This search looks for the biaxial strain in the (0001) plane that brings the volume per atom of Si3Ge2C5 (P3m1) to 10.76 Å³ within 0.06 Å³. All runs use PET-OMat-S in UPET. At present, the calculations can be carried out at -3, -1.5, 0, +1.5 and +3 % only.

At 0 %, the first result is 11.15 Å³. Our value at this stage is too high, and stretching a crystal usually gives it more volume. The next setting is therefore −3 %, with a result of 10.57 Å³. A straight line through the last two runs reaches the target at about −2.0 %. The nearest available setting is −1.5 %, which gives 10.86 Å³. No available setting gives a result within the tolerance. The target 10.76 Å³ falls between the results for −3 % and −1.5 %, two neighbours, and −1.5 % comes closest at 10.86 Å³. Interpolating in a straight line gives about −2.0 %.